**Search over the shear strain between [1-100] and [11-20] for a specified band gap in GaS (P6_3/mmc)**

At what shear strain between [1-100] and [11-20] does the band gap of GaS (P6_3/mmc) reach 1.901 eV, to within 0.008 eV? This is answered with a series of rSCAN calculations in GPAW. Structural relaxation was carried out separately, using HSE06+D3, before the properties were calculated. Only the settings 0, +1.12, +2.25 and +3.38 % are available for runs in this workflow.

The search begins with a run at 0 %. The result is 2.057 eV. The first run used a setting at the end of the available range, and its result was too high. Only settings on one side therefore remain, and the next to try is +2.25 %, which gives 1.954 eV. A straight line through the last two runs reaches the target at about +3.4 %. The nearest available setting is +3.38 %, which gives 1.902 eV. The result is close enough to 1.901 eV, and the search stops here after three runs.